I have 10 films with (0001) faces that contain molybdenum to choose from and want one with a density of states near the Fermi level of 1.06 states/eV per atom, within 0.02 states/eV per atom. The density of states near the Fermi level is calculated with PBEsol in VASP 6.6.1, candidate by candidate.

Earlier calculations give the mean nearest-neighbour distance of each candidate, listed in the table below.

```
candidate	crystal structure	film	mean nearest-neighbour distance (Å)
Mo2As2O(0001)	R-3m	12.6 Å	2.098
Nb2WMo2(0001)	R-3m	13.8 Å	2.661
Co3Mo(0001)	P6_3/mmc	6.0 Å	2.441
AlMoSi(0001)	P3_212	8.8 Å	2.544
Fe3Mo(0001)	P6_3/mmc	6.1 Å	2.473
TaMo4(0001)	R-3m	13.7 Å	2.623
WMo3(0001)	R-3m	5.4 Å	2.521
Ru3Mo(0001)	P6_3/mmc	6.5 Å	2.588
CrMoSn4(0001)	–	10 Å, Mo at the surface	2.770
Ta2Co9Mo(0001)	R-3m	18.4 Å	2.449
```

For films with (0001) faces that contain molybdenum, earlier results suggest that the density of states near the Fermi level is mostly lower where the mean nearest-neighbour distance is larger. I let this guide the search. My first calculation is for TaMo4(0001), and it gives 0.72 states/eV per atom. That is too low, so I turn to a crystal with a smaller mean nearest-neighbour distance: Co3Mo(0001), whose mean nearest-neighbour distance is 2.441 Å. It gives 1.05 states/eV per atom. That matches the target of 1.06 states/eV per atom, and I stop after two runs.